# Finding the pressure that gives ScHO2 (Cmc2_1) a chosen density

At which pressure does the density of ScHO2 (Cmc2_1) reach 3.09 g/cm³, within 0.01 g/cm³? We answer this with calculations using r2SCAN+rVV10 in VASP 6.6.1. Settings in between cannot be run. The allowed settings are 0, 2, 4 and 6 GPa.

At 6 GPa, the first run gives 3.29 g/cm³. Our value is too high. It is known that pressure raises the density. This points to 2 GPa as the next setting. With 2 GPa, the value is 3.16 g/cm³. By a straight line through the last two points, the target lies at about −0.2 GPa. We run at 0 GPa, the nearest setting. This gives 3.09 g/cm³. The value lies within the tolerance. We stop after three runs.